### Finding a given Grüneisen parameter among crystals that contain boron

Which of 13 crystals that contain boron has a Grüneisen parameter of 1.46 within 0.04? Candidates calculated in turn with PET-OMAD-S using UPET.

Formation energy for each candidate, from earlier calculations:

```
candidate	formation energy (eV/atom)
Hf2TiB6 (R-3m)	-1.05
TiV2B6 (R-3m)	-0.90
InB2N3 (P3m1)	-0.23
AlBSbN (R3m)	-0.28
OsB2 (P6_3/mmc)	-0.23
InBP2 (P3m1)	0.13
TiNb2B6 (R-3m)	-0.91
Mg3ScB8 (P6/mmm)	-0.32
GaBP2 (R3m)	-0.18
GaInBP3 (P3m1)	-0.03
ZrAl2B6 (R-3m)	-0.34
B3SbAsP (Cm)	0.01
TiTa2B6 (R-3m)	-0.88
```

Guide for the search: in earlier results for crystals that contain boron, Grüneisen parameter mostly falls as formation energy rises, a higher formation energy going with a smaller Grüneisen parameter.

The first candidate, InB2N3, gives 1.36. To bring the result up, ZrAl2B6 is calculated next, with a lower formation energy of -0.34 eV/atom. It gives 1.49. This is the crystal sought. Search closed.